# Tuning the volume per atom of Ga4Mo (Immm) through the pressure

For Ga4Mo (Immm), we search for the pressure that gives a volume per atom of 16.534 Å³, within 0.050 Å³, using PBEsol as implemented in VASP. We compute this quantity only at 0, 2, 4 and 8 GPa.

At 0 GPa, the calculation yields 16.848 Å³. So far the value is too high. The known trend that pressure lowers the volume per atom points toward 4 GPa, and the run there produces 16.303 Å³. Drawing a straight line through the two latest results places the target at about 2.3 GPa. At the nearest setting, 2 GPa, we find 16.562 Å³. With this value inside the tolerance around the target of 16.534 Å³, the search concludes.

The runs appear below in the sequence in which we performed them.

| pressure (GPa) | volume per atom (Å³) |
|---|---|
| 0 | 16.848 |
| 4 | 16.303 |
| 2 | 16.562 |